Biaxial strain in the (001) plane needed for a given mean nearest-neighbour distance in K2Te (antifluorite)

The aim is to find the biaxial strain in the (001) plane at which K2Te (antifluorite) has a mean nearest-neighbour distance of 3.5227 Å, within 0.0030 Å. Method: PBEsol in VASP 6.6.1. The available settings are -2, -1, 0, +1 and +2 %, and no others can be run.

The first run, at +2 %, gives 3.5369 Å. So far the result is too high. Because stretching a crystal usually moves its atoms apart, the search moves to +1 %, which gives 3.5219 Å. This meets the target of 3.5227 Å within the tolerance, and the search ends after two runs. Interpolation puts the exact value of 3.5227 Å at about +1.05 %.